Matching a required formation energy within crystals that contain hafnium

The task in this entry is to find, among 8 crystals that contain hafnium, one whose formation energy is -1.7112 eV/atom within 0.0300 eV/atom. Each candidate is calculated separately with SOGGA11 in VASP 6.6.1. The mean atomic mass of each candidate is already known and is listed below.

| candidate | mean atomic mass (u) |
|---|---|
| Hf3SnO8 (P2) | 65.2 |
| HfN (NiAs type) | 96.2 |
| Hf3N4 (C2/m) | 84.5 |
| HfWSiC (R3m) | 100.6 |
| Hf3SnS8 (P2) | 75.9 |
| Hf3P4 (C2/m) | 94.2 |
| Hf3As4 (C2/m) | 119.3 |
| HfN (rock salt) | 96.2 |

In earlier results for crystals that contain hafnium, crystals with a higher mean atomic mass mostly had a higher formation energy. I rely on this when picking the next candidate.

A first calculation, for Hf3P4, gives a formation energy of -1.2384 eV/atom.

Since the result lies above the target, I choose a candidate with a lower mean atomic mass. It is Hf3N4 (84.5 u), and the result is -1.7087 eV/atom.

This is the crystal I was looking for.